### Locating the biaxial strain in the (001) plane at which Cs2SnI6 (Fm-3m) attains a given band gap

At what biaxial strain in the (001) plane does the band gap of Cs2SnI6 (Fm-3m) reach 0.542 eV, within 0.020 eV? We answer this with HSE06+D3(BJ) calculations in VASP 6.6.1. Prior to these calculations, the structures were relaxed with PBEsol. Runs are limited to -3, -2, -1 and 0 %, and no intermediate settings are available.

At -1 %, the starting point, the result is 0.644 eV. As the result is too high and the direction of change is not yet known, a second calculation follows at 0 %. It yields 0.741 eV.

A linear estimate from the last two results places the target near -2.1 %. We therefore run at -2 %, the closest available setting, and obtain 0.543 eV. This agrees with the target of 0.542 eV within the tolerance, and the search ends after three runs.